Which of 10 crystals of four elements has a formation energy of -1.5257 eV/atom, within 0.0500 eV/atom? The formation energy is calculated with HSE06 in VASP, one candidate at a time.

Earlier calculations give the following values of volume per atom for the candidates:

```
candidate           volume per atom (Å³)
AlGaCu2Te4 (I-4)                   27.62
AlCd2AgS4 (I-42m)                  23.41
In3CuP2Te2 (P-4m2)                 27.96
La2AlInO6 (R-3)                    12.39
Sc2CuAgS4 (P222_1)                 22.74
GaBiTeO6 (P312)                    12.82
Ca8Bi3AsO2 (Amm2)                  25.83
AlCd2AuTe4 (I-42m)                 32.60
Cd4SiGeO8 (P2/m)                   11.20
Mg2AlCuSe4 (I-42m)                 24.00
```

Earlier results for crystals of four elements show that a larger volume per atom mostly goes with a higher formation energy. This guides the choice among the candidates. For AlCd2AgS4, the first candidate, the formation energy is -0.8224 eV/atom. Since the value is too high, the search moves to a smaller volume per atom: GaBiTeO6 (12.82 Å³), giving -1.4036 eV/atom. The result is too high, so Cd4SiGeO8 follows, with a smaller volume per atom of 11.20 Å³. It yields -1.5361 eV/atom. With the result inside the tolerance of the target, this crystal is the one sought. The search took three runs.